Biaxial strain in the (001) plane needed for a given volume per atom in MgGeN2 (Pna2_1)

Which biaxial strain in the (001) plane gives MgGeN2 (Pna2_1) a volume per atom of 11.934 Å³, to within 0.020 Å³? PBEsol runs in VASP settle this. Only the settings 0, +1, +2 and +3 % are available for runs.

First run: 0 %, giving 11.771 Å³.

So far the value is too low, and stretching a crystal usually gives it more volume. Hence the next run uses +2 %. Result: 12.086 Å³.

The last two runs give a linear estimate of about +1.0 %. At +1 %, the nearest available setting, the result is 11.929 Å³.

That is within the tolerance. The search stops here, after three runs.